We want to find, among 8 crystals that contain selenium, a crystal with a density of states near the Fermi level of 1.10 states/eV per atom, allowing 0.04 states/eV per atom either way. The density of states near the Fermi level is calculated for one candidate after another with PBEsol in the unnamed code. Here is the mean nearest-neighbour distance for each candidate, as found in earlier calculations.

<table>
<tr><th>candidate</th><th>mean nearest-neighbour distance (Å)</th></tr>
<tr><td>BaTiSe3 (cubic perovskite)</td><td>2.70</td></tr>
<tr><td>ZnSe (rock salt)</td><td>2.64</td></tr>
<tr><td>TiSe2 (rutile)</td><td>2.47</td></tr>
<tr><td>IrSe2 (rutile)</td><td>2.44</td></tr>
<tr><td>ZnSe (NiAs type)</td><td>2.64</td></tr>
<tr><td>CeCu2BiSe2O2 (P4mm)</td><td>2.40</td></tr>
<tr><td>BaTiSe3 (P4mm)</td><td>2.65</td></tr>
<tr><td>Li2InSbSe4 (I-4m2)</td><td>2.76</td></tr>
</table>

For crystals that contain selenium, earlier results suggest that a larger mean nearest-neighbour distance usually goes with a lower density of states near the Fermi level. This helps us decide which candidate to try. Our first calculation is for TiSe2, with a result of 0.21 states/eV per atom. We are below the target, so we go to CeCu2BiSe2O2, whose mean nearest-neighbour distance of 2.40 Å is smaller. This gives 1.17 states/eV per atom. If the mean nearest-neighbour distance and the result were linked by a straight line, the target would sit at about 2.41 Å. We choose IrSe2, whose mean nearest-neighbour distance of 2.44 Å is closest, and get 1.10 states/eV per atom. This crystal matches the target closely enough, and the search is complete.